I ran PET-MAD-S 1.6 in UPET to find the share of Ge replaced by Si at which ZnGeN2 (Pna2_1) reaches a volume per atom of 10.29 Å³. The tolerance was 0.05 Å³. The runs are limited to 0, 25, 50, 75 and 100 %.

At 0 %, the first result is 11.35 Å³. My first run sat at the very end of the available settings. Its value came out too high. So the search can only move in one direction. I ran 25 % next. The result is 11.07 Å³. A linear estimate through the last two runs points to about 95 %. 100 % is the nearest setting available, and it gives 10.28 Å³. This is close enough to 10.29 Å³. The search ends after three runs.